# Finding a target mean nearest-neighbour distance among crystals of four elements

The question was which of 13 crystals of four elements had a mean nearest-neighbour distance of 1.7455 Å, within 0.0300 Å. We calculated the mean nearest-neighbour distance one candidate at a time, with r2SCAN+rVV10 in the unnamed code. The mean atomic mass was already known for every candidate. It is listed below.

```
candidate            mean atomic mass (u)
Zr4Te3Se3S2 (P3m1)                  87.39
Sr2NbBiO6 (Amm2)                    57.31
Ba2TaInO6 (P4/mmm)                  66.64
Pb4TeSeS2 (Pm)                     137.44
Ba2HfTiO6 (Fm-3m)                   59.70
Ge2SnPbF8 (P1)                      51.93
Al3NiIrRu (P4mm)                    72.15
SiGe3Sn4O16 (Immm)                  40.70
Ba2TaBiO6 (Fm-3m)                   76.06
Ca4SnPbO8 (P2/m)                    43.87
Ni4AgSn2Sb (I4/mmm)                 87.73
Sc2SiGeO7 (Cm)                      27.51
SrCu4PbO4 (I-4m2)                   61.30
```

We relied on a trend seen in crystals of four elements. Where the mean atomic mass was higher, the mean nearest-neighbour distance was mostly larger too. The next candidate was picked on that basis.

The first candidate was Pb4TeSeS2. Its mean nearest-neighbour distance came out as 2.8865 Å. This was too high. We picked Ca4SnPbO8, with a lower mean atomic mass of 43.87 u. The result was 2.1817 Å. That was too high. So a crystal with a lower mean atomic mass came next: Sc2SiGeO7, with 27.51 u. It gave 1.7444 Å. That was within the tolerance, so this crystal was the one sought. No more crystals were tried.